## Determination of the share of Sr replaced by Ba required for a target density in Sr5CdO6 (Pmmm)

Calculations at the PBEsol level with VASP were used to find the share of Sr replaced by Ba for which the density of Sr5CdO6 (Pmmm) equals 6.14 g/cm³ to within 0.05 g/cm³. The available settings are restricted to 0, 40, 60, 80 and 100 %.

A value of 6.02 g/cm³ resulted from the initial run at 60 %. As the result fell short of the target and one run does not indicate the direction, a second calculation was performed at 0 %, yielding 5.52 g/cm³. The target is reached at about 74 % according to a straight line through the last two results. At 80 %, the closest available setting, 6.28 g/cm³ was found. No setting was found that meets the tolerance. The results for 60 % and 80 %, two neighbouring settings, lie on either side of 6.14 g/cm³. With 6.02 g/cm³, 60 % comes closest. Interpolating linearly between the two results gives an estimate of about 69 %.